### Candidate search by formation energy across crystals of space group C222

To find which of 11 crystals of space group C222 reaches a formation energy of −0.296 eV/atom (within 0.020 eV/atom), candidates were run one by one with PET-OMat-S in UPET 0.3.1.

The mean atomic mass of every candidate is already known and is listed below.

| candidate | mean atomic mass (u) |
|---|---|
| NiAgSn8 | 111.62 |
| ZrTi2TaSi8 | 49.38 |
| NiCuSn8 | 107.19 |
| Ta3Si2Ge4 | 98.84 |
| Hf2CoNi3Si4 | 70.43 |
| ZrTiNb2Si8 | 45.80 |
| NiAuSn8 | 120.53 |
| AlGa5As6 | 68.76 |
| AlIn2Sb3 | 103.65 |
| Ta2MoSi6 | 69.60 |
| WMo2Si6 | 60.47 |

As earlier results for crystals of space group C222 show, a higher mean atomic mass usually means a higher formation energy. Candidates are chosen with this in mind.

First up is ZrTiNb2Si8, at −0.543 eV/atom.

Too low. Moving to a higher mean atomic mass, the next candidate is Hf2CoNi3Si4 (70.43 u), which gives −0.745 eV/atom.

Hf2CoNi3Si4 goes against the rule of thumb, showing that mean atomic mass does not fully determine the result. Further candidates follow. With the result too low, the search moves to NiAgSn8, whose mean atomic mass is 111.62 u, a higher value. It yields −0.046 eV/atom.

From the last two results, a linear estimate calls for a mean atomic mass of roughly 96.89 u. Next is Ta3Si2Ge4, with 98.84 u, returning −0.291 eV/atom.

Ta3Si2Ge4 meets the target with −0.291 eV/atom, after four runs.